Target: a volume per atom of 14.97 Å³ for Si (Pm-3m), within 0.06 Å³. Setting: pressure. Method: PBE in ABINIT. The available settings are limited to 0, 2.5, 5 and 10 GPa.

We start at 0 GPa, which gives 16.20 Å³. 2.5 GPa comes next, because the value is too high and pressure lowers the volume per atom. This run gives 15.83 Å³. The last two runs, joined by a straight line, suggest about 8.3 GPa. At 10 GPa, the nearest setting on offer, the result is 14.94 Å³. That is within tolerance of the target, so the search stops here after three runs.